Which of 13 crystals that contain arsenic has a density of 3.40 g/cm³, within 0.07 g/cm³? We calculate the density one candidate at a time with PET-OMat-S+D3(BJ) in UPET. We already have the mean atomic mass for each crystal, listed below.

<table>
<tr><th>candidate</th><th>structure</th><th>mean atomic mass (u)</th></tr>
<tr><td>AlGa2As3</td><td>P3m1</td><td>65.2</td></tr>
<tr><td>In2AsP</td><td>F-43m</td><td>83.9</td></tr>
<tr><td>Al2In4AsP5</td><td>Pm</td><td>61.9</td></tr>
<tr><td>InBAsP</td><td>R3m</td><td>57.9</td></tr>
<tr><td>Al2GaAsP2</td><td>P3m1</td><td>43.4</td></tr>
<tr><td>Al3InAs4</td><td>Amm2</td><td>61.9</td></tr>
<tr><td>GaSb2AsP2</td><td>Cm</td><td>75.0</td></tr>
<tr><td>GaIn3As4</td><td>Pmm2</td><td>89.2</td></tr>
<tr><td>Ga2In2Sb2AsP</td><td>Pm</td><td>89.8</td></tr>
<tr><td>AlInAs2</td><td>R3m</td><td>72.9</td></tr>
<tr><td>AlGa2SbAs2</td><td>P3m1</td><td>73.0</td></tr>
<tr><td>AlAs</td><td>zinc blende</td><td>51.0</td></tr>
<tr><td>Al3Ga3As5P</td><td>P3m1</td><td>58.0</td></tr>
</table>

Earlier results for crystals that contain arsenic show that a higher mean atomic mass mostly goes with a higher density. This guides the choice.

We calculate GaIn3As4 first and get 5.47 g/cm³.

This is too high, so we pick a crystal with a lower mean atomic mass: Al2GaAsP2, at 43.4 u. It gives 3.43 g/cm³.

That matches 3.40 g/cm³. The search ends after two runs.